## The mean nearest-neighbour distance of HfPbSO2 (P4/mmm) as a function of pressure

For HfPbSO2 (P4/mmm), we seek the pressure that brings the mean nearest-neighbour distance to 2.3182 Å, allowing a deviation of 0.0030 Å. The values come from CP2K calculations with PBE. Calculations are available at 0, 3, 6, 9 and 12 GPa and at no other settings.

The first run, at 0 GPa, gives 2.3355 Å. It is known that pressure usually brings the atoms closer together. Given a value that is too high, the search turns to 3 GPa, where the result is 2.3177 Å.

This lies within the tolerance of the target, and the search ends after two runs. Exactly 2.3182 Å would, by interpolation, correspond to roughly 2.92 GPa.